Selecting from crystals of space group P1 that contain nitrogen by density

Among 11 crystals of space group P1 that contain nitrogen, the aim is a density of 5.70 g/cm³ within 0.08 g/cm³. Candidates are calculated one after another with PET-OMat-S in UPET. Below, each candidate appears with its known mean atomic mass.

\begin{tabular}{lr}
\hline
candidate & mean atomic mass (u) \\
\hline
Y2Ga9InN12 & 45 \\
YZn2InSi2N6 & 40 \\
Mg3Si2Ge2SnN8 & 32 \\
Ta3Nb3P4N2 & 81 \\
Zn4Si2GeSnN8 & 39 \\
Mg4Si2GeSnN8 & 29 \\
Mg3ZnGe2Sn2N8 & 40 \\
YSc2AlN4 & 33 \\
Zr2HfSi3N8 & 40 \\
ZrHf2Si3N8 & 46 \\
Y2AlGa3N6 & 42 \\
\hline
\end{tabular}

In earlier results for crystals of space group P1 that contain nitrogen, those with a higher mean atomic mass were mostly the ones with a higher density. This is used to pick the next candidate.

First comes YZn2InSi2N6, whose density comes out as 5.29 g/cm³. Too low. Moving to a higher mean atomic mass, the next choice is Y2Ga9InN12 (45 u), which yields 5.74 g/cm³. With this crystal found, the search is complete after two runs.